Matching a target electron affinity within films that contain cobalt

Using PBEsol in VASP, we compute the electron affinity of 10 films that contain cobalt one by one until a candidate reaches 4.05 eV within 0.06 eV.

The table below gives the mean nearest-neighbour distance of every candidate from earlier calculations.

| candidate | crystal structure | film | mean nearest-neighbour distance (Å) |
|---|---|---|---|
| CoAs2(010) | P2_1/c | 5.8 Å | 2.266 |
| LiCoPO4(100) | I-4 | 7.1 Å | 1.641 |
| YCoO3(11-20) | R-3c | 10.7 Å | 1.938 |
| Y2CoAgSb2(11-20) | R3m | 9.1 Å | 2.649 |
| CoSbS(100) | Pmn2_1 | 3.6 Å | 2.238 |
| AlCoO3(0001) | R-3 | 8.6 Å | 1.825 |
| Ta2CoO6(001) | P4_2/mnm | 4.5 Å | 1.848 |
| NbCoPb(110) | half-Heusler | 10.6 Å | 2.496 |
| Li2FeCoO4(010) | C2/m | 5.6 Å | 1.904 |
| NbCo2SbS2(100) | Pmn2_1 | 3.6 Å | 2.230 |

The choice of candidates follows a trend seen in earlier results for films that contain cobalt. In these, a larger mean nearest-neighbour distance usually comes with a smaller electron affinity.

YCoO3(11-20) comes first, with a calculated electron affinity of 5.11 eV.

Since the result is too high, the next candidate has a larger mean nearest-neighbour distance. CoSbS(100) (2.238 Å) gives 4.60 eV.

A linear estimate from the last two results places the target near a mean nearest-neighbour distance of 2.562 Å. The nearest remaining candidate, NbCoPb(110) with 2.496 Å, yields 4.30 eV.

The result lies above the target, which points to Y2CoAgSb2(11-20) with its larger mean nearest-neighbour distance of 2.649 Å. It yields 3.48 eV.

The search ends here without a match. Taken together with the rule that guides the search, the results so far place the wanted crystal at a mean nearest-neighbour distance between 2.496 Å and 2.649 Å, yet none of the untried candidates lies in that range. The closest result is that of NbCoPb(110), with 4.30 eV.